The aim is to find which of 10 crystals of space group Pm that contain silicon has a density of states near the Fermi level of 0.169 states/eV per atom within 0.010 states/eV per atom. Calculations with r2SCAN in Quantum ESPRESSO treat the candidates one after the other. The geometries stem from an earlier relaxation at the PBE level.

The table below lists the mean atomic mass, which we know in advance for all candidates.

| candidate | mean atomic mass (u) |
|---|---|
| Zr2HfTiSi4 | 65.14 |
| CoNiPt2Si4 | 77.52 |
| Ni3PdSi4 | 49.35 |
| ZrHfTi2Si4 | 59.72 |
| Ni2PtRuSi4 | 65.73 |
| Zr2TiPdSi4 | 56.13 |
| ZrTi2MoSi4 | 49.41 |
| CoPt2IrSi4 | 94.21 |
| NiPd2PtSi4 | 72.37 |
| NiPt3Si4 | 94.53 |

The choice of candidates follows a trend seen in earlier results for crystals of space group Pm that contain silicon. In these, a higher mean atomic mass usually comes with a lower density of states near the Fermi level. For NiPd2PtSi4, the first candidate, the calculation gives 0.264 states/eV per atom. The result lies above the target, which points to CoPt2IrSi4 with its higher mean atomic mass of 94.21 u. It yields 0.170 states/eV per atom. With this result inside the tolerance, the search identifies this crystal and concludes after two runs.